### Which biaxial strain in the (0001) plane gives BN (P-6m2) the wanted volume per atom

To find the biaxial strain in the (0001) plane that gives BN (P-6m2) a volume per atom of 9.731 Å³ within 0.020 Å³, I ran GFN1-xTB calculations in tblite 0.8.0. The available settings for runs are 0, +1, +2 and +3 %, and no others.

I started at 0 %, which gives 9.258 Å³. The value so far is too low. Since stretching a crystal usually gives it more volume, the next run was +2 %, which gave 9.582 Å³. Drawing a straight line through the last two results puts the target near +2.9 %. I ran the nearest setting, +3 %, and got 9.745 Å³. This lies within the tolerance of the target, which ends the search.